We wanted to find the pressure at which Zr2Nb3N5 (R-3m) had a volume per atom of 11.302 Å³, give or take 0.009 Å³. For that we ran PBE in the unnamed code. Only the settings 0, 1.5, 3 and 4.5 GPa are admissible for the calculations.

To begin with we ran at 1.5 GPa, and the result was 11.247 Å³.

At this point the value was too low. We knew that pressure lowers the volume per atom, so we moved to 0 GPa, which gave 11.305 Å³. That fell inside the tolerance, and we were done after two runs.